The biaxial strain in the (0001) plane at which the phonon-limited resistivity at 300 K of Ga3Ni2 (P-3m1) attains 6.60 μΩ cm, within 0.09 μΩ cm, was located by means of PBEsol calculations in the unnamed code. Runs are available at -1, 0, +1 and +2 % and at no other settings.

At 0 %, the initial run gave a value of 7.10 μΩ cm.

The value is too high, and one point alone does not indicate the direction of the trend. A second run at +1 % gave 7.67 μΩ cm.

A linear estimate based on the last two runs places the target near -0.9 %. We therefore calculated at -1 %, the closest available setting, and obtained 6.62 μΩ cm.

With this value inside the tolerance, the search was concluded.

All of the runs discussed so far are collected in the following table, in the sequence in which they were performed.

| strain (%) | resistivity from phonons at 300 K (μΩ cm) |
|---|---|
| 0 | 7.10 |
| 1 | 7.67 |
| -1 | 6.62 |